Share of P replaced by As needed to reach a target maximum zone-centre vibration frequency in InP (zinc blende)

Using PET-MAD-S 1.6 in UPET, we determine at which share of P replaced by As the maximum zone-centre vibration frequency of InP (zinc blende) comes to 294 cm⁻¹, within 2 cm⁻¹. The data set covers the settings 0, 25, 50, 75 and 100 % and no others.

At 100 %, the starting point, the result is 207 cm⁻¹. Run one used an extreme setting and fell short of the target. With only one direction left to try, 50 % came next and gave 299 cm⁻¹. Since the target falls between the values at 50 % and 100 %, we try 75 %, which lies between them, and obtain 291 cm⁻¹. Here the target falls in a gap. The results for the neighbouring settings 50 % and 75 % lie on either side of 294 cm⁻¹, and neither is within the tolerance. The nearest is 75 %, which gives 291 cm⁻¹. A linear estimate between the two places the target at roughly 66 %.